### A target volume per atom among crystals that contain calcium

Which of 9 crystals that contain calcium has a volume per atom of 12.52 Å³, within 0.80 Å³? To find out, we calculate the volume per atom with r2SCAN in VASP for one candidate after another. Before the search, we already know the mean atomic mass of each candidate, as listed below.

| candidate | structure | mean atomic mass (u) |
|---|---|---|
| CaTlBi | half-Heusler | 151 |
| SrCaZr2O6 | Imm2 | 41 |
| CaPd2Ge2 | I4/mmm | 80 |
| CaCu2GeSe2S2 | C2 | 58 |
| Ca3V2O8 | C2/m | 27 |
| CaHgGeSb2 | P-6m2 | 111 |
| Ca2SnO4 | I4/mmm | 38 |
| SrCaO2 | P4/nmm | 40 |
| Ca2SnPI3 | P4/mmm | 87 |

The choice is guided by what earlier results show for crystals that contain calcium: where the mean atomic mass is higher, the volume per atom is mostly larger as well.

For the first candidate, CaPd2Ge2, the volume per atom comes out as 18.76 Å³. Since the result exceeds the target, the next choice is CaCu2GeSe2S2, whose mean atomic mass of 58 u is lower. It yields 22.08 Å³. The result for CaCu2GeSe2S2 moved away from the target, against the rule of thumb, so the mean atomic mass is not all that counts. The search continues. Since the result exceeds the target, the next choice is Ca2SnO4, whose mean atomic mass of 38 u is lower. It yields 13.78 Å³. The result lies above the target, so the search moves to a lower mean atomic mass. Ca3V2O8, at 27 u, gives 12.99 Å³. That matches the target of 12.52 Å³, so this crystal is the one sought.